Search among crystals of four elements for a specified formation energy

Among 11 crystals of four elements, one is sought whose formation energy equals -1.7919 eV/atom to within 0.0800 eV/atom. Calculations with PBEsol in VASP are made for a single candidate at a time.

The candidates and their volume per atom, as obtained in earlier calculations, are tabulated below.

| candidate | volume per atom (Å³) |
|---|---|
| Mg2Cd4HgSe7 (R3m) | 27.75 |
| Sr2TaBiO6 (Pmm2) | 16.66 |
| Li3Fe3PdO8 (R-3m) | 9.71 |
| TaPb2SbO6 (Amm2) | 15.38 |
| Zn4Hg2TeSe5 (P3m1) | 25.36 |
| Co4NiPdS8 (F-43m) | 14.44 |
| MgZn2Se2S (P3m1) | 18.08 |
| Na2Mn3P2Cl2 (C2/c) | 17.77 |
| LiTiWO5 (Amm2) | 11.59 |
| CrCdTeS (P3m1) | 21.08 |
| Ca2ScNbO6 (Pmm2) | 13.09 |

For crystals of four elements, previous results indicate that the formation energy is mostly higher where the volume per atom is larger, and the search makes use of this.

A first calculation, for MgZn2Se2S, returns -0.7312 eV/atom. With the value above the target, a candidate with a smaller volume per atom is needed, and Ca2ScNbO6 (13.09 Å³) gives -3.1234 eV/atom. Drawing a straight line through the two latest results gives a volume per atom of about 15.87 Å³. TaPb2SbO6, with 15.38 Å³, is the nearest of those remaining and gives -1.7386 eV/atom. This crystal is therefore the one being looked for.